**Exercise: adjusting the biaxial strain in the (110) plane to set the density of Sr3ZrHf2O9 (P4/mmm)**

At what biaxial strain in the (110) plane does the density of Sr3ZrHf2O9 (P4/mmm) reach 6.866 g/cm³, to within 0.010 g/cm³? We answer this with calculations using PBEsol in Quantum ESPRESSO 7.5. The set of available settings is limited to -2.25, -1.5, -0.75 and 0 %.

Starting at 0 %, we obtain 6.798 g/cm³. At this stage the value is too low. We know that stretching a crystal usually lowers its density, so we move to −0.75 % and obtain 6.864 g/cm³. This is within the tolerance, so the search stops here.